Among 12 crystals of two elements, the workflow seeks one with a density within 0.20 g/cm³ of 6.27 g/cm³, calculating the density with optB86b-vdW in VASP for one candidate at a time.

Candidates and their known mean atomic mass:

\begin{tabular}{lrr}
\hline
candidate & structure & mean atomic mass (u) \\
\hline
SnSe2 & CdI2 type & 92 \\
Al2O3 & R-3c & 20 \\
InTe & I4/mcm & 121 \\
GaAs & zinc blende & 72 \\
SnS2 & CdI2 type & 61 \\
BN & R3m & 12 \\
HfS2 & CdI2 type & 81 \\
BN & P6\_3/mmc & 12 \\
TiO & WC type & 32 \\
AlRu & CsCl type & 64 \\
InTe & rock salt & 121 \\
Mg3Sb2 & P-3m1 & 63 \\
\hline
\end{tabular}

Within crystals of two elements, candidates with a higher mean atomic mass have mostly shown a higher density in earlier results, which directs the selection.

The search starts with BN (R3m), whose density comes out as 2.35 g/cm³. Too low. A candidate with a higher mean atomic mass is next, SnSe2 (92 u), which gives 5.83 g/cm³. This is too low, so the next candidate has a higher mean atomic mass: InTe (I4/mcm), with 121 u. It gives 6.32 g/cm³. This is the crystal being looked for. The search ends after three runs.